The aim was to find the biaxial strain in the (10-10) plane for which the density of GaIn3N4 (P6_3mc) equals 6.812 g/cm³ to within 0.010 g/cm³. To this end, LDA calculations were run with VASP 6.6.1. No runs can be carried out except at -1, 0, +1 and +2 %.

Initially, 0 % was used, and 6.971 g/cm³ was obtained. A value that is too high has been obtained up to this point. Since stretching a crystal usually lowers its density, the setting +2 % is selected next, and the result is 6.816 g/cm³. The target of 6.812 g/cm³ is thus met within the tolerance, and the search is ended after two runs.